Matching a target density of states near the Fermi level within a set of sheets that contain sulfur

Suppose we need a crystal with a density of states near the Fermi level of 0.527 states/eV per atom, within 0.020 states/eV per atom, and we have 8 sheets that contain sulfur to choose from. The density of states near the Fermi level is calculated with r2SCAN+SOC in the unnamed code, one candidate at a time.

For each candidate we also know the mean nearest-neighbour distance from previous calculations. These values are collected in the following table.

| candidate | mean nearest-neighbour distance (Å) |
|---|---|
| WSn3SeS7 | 2.486 |
| ReSeS | 2.425 |
| MgSiS3 | 2.357 |
| NbSnS4 | 2.510 |
| NbMoS4 | 2.426 |
| NbSeS | 2.520 |
| TaS2 | 2.470 |
| TaSeS | 2.513 |

Earlier work on sheets that contain sulfur shows a trend that helps here, since a larger mean nearest-neighbour distance tends to come with a higher density of states near the Fermi level. Following this trend, we can pick the next candidate more sensibly.

The first candidate is NbMoS4, and the calculation gives a density of states near the Fermi level of 0.410 states/eV per atom. That falls short of the target, so we move to a larger mean nearest-neighbour distance and calculate TaS2 (2.470 Å). The result is 0.529 states/eV per atom. Since this result falls within the tolerance, we have found the crystal that matches 0.527 states/eV per atom, after two runs.